For NaSbF6 (Fm-3m) I look for the pressure at which the volume per atom comes to 18.419 Å³, within 0.200 Å³, using PBEsol calculations in VASP. My calculations are limited to the following settings: 0, 2.5, 5 and 10 GPa.

I begin at 5 GPa, which gives 16.106 Å³. The value so far is too low. Since pressure lowers the volume per atom, I move to 2.5 GPa, which gives 16.973 Å³.

The linear estimate from the last two runs is about −1.7 GPa. The nearest setting I can use is 0 GPa, and there I obtain 18.403 Å³. This is near enough to 18.419 Å³, and the search is finished.